**Biaxial strain in the (0001) plane and the density of Al4Te2SeS (P3m1): locating a target value**

We want the density of Al4Te2SeS (P3m1) to be 3.58 g/cm³, within 0.02 g/cm³. The question is which biaxial strain in the (0001) plane gives this. Calculations with PBE+D3 in Quantum ESPRESSO 7.5 answer it. Calculations are available only at -3, -1.5, 0, +1.5 and +3 %.

At +1.5 %, the first calculation gives 3.52 g/cm³. The value so far is too low. We know that stretching a crystal usually lowers its density. So the next setting is 0 %, on the side this points to. It gives 3.59 g/cm³. This value is close enough to the target of 3.58 g/cm³. The search stops here.